## Selecting crystals that contain antimony by maximum zone-centre phonon frequency without LO shift

This entry seeks, among 14 crystals that contain antimony, one with a maximum zone-centre phonon frequency without LO shift of 1251.4 cm⁻¹, within 20.0 cm⁻¹. The maximum zone-centre phonon frequency without LO shift is calculated for one candidate at a time with PET-OMat-S in UPET.

Known values of mean atomic mass for all candidates are listed below.

| candidate | structure | mean atomic mass (u) |
|---|---|---|
| In2AuSb3 | Imm2 | 132.0 |
| Ga4InSb3P2 | R3m | 82.1 |
| Zn2Ni2SbAs | P4mm | 74.1 |
| GaB3SbN3 | R3m | 33.2 |
| AlIn6Sb7 | Cm | 112.0 |
| AlB6Sb7 | Cm | 67.4 |
| Ga3In2BSb6 | Pmm2 | 98.3 |
| Al3Ga2Sb3As2 | R3m | 73.6 |
| LaAl2SbO6 | R3 | 41.1 |
| Al6SbAs5 | Cm | 54.9 |
| Al4InSb2As3 | R3m | 69.1 |
| HfTiCuSb3 | Pmm2 | 109.2 |
| LiMgSb | half-Heusler | 51.0 |
| In5Cu3Sn3Sb | Amm2 | 103.6 |

In earlier results for crystals that contain antimony, crystals whose mean atomic mass is higher mostly had a lower maximum zone-centre phonon frequency without LO shift. The search follows this rule within the family. The search opens with HfTiCuSb3, whose maximum zone-centre phonon frequency without LO shift comes out as 221.6 cm⁻¹. With the result too low, GaB3SbN3 is chosen for its lower mean atomic mass of 33.2 u. It returns 1249.6 cm⁻¹. The search ends here, since this crystal meets the target of 1251.4 cm⁻¹.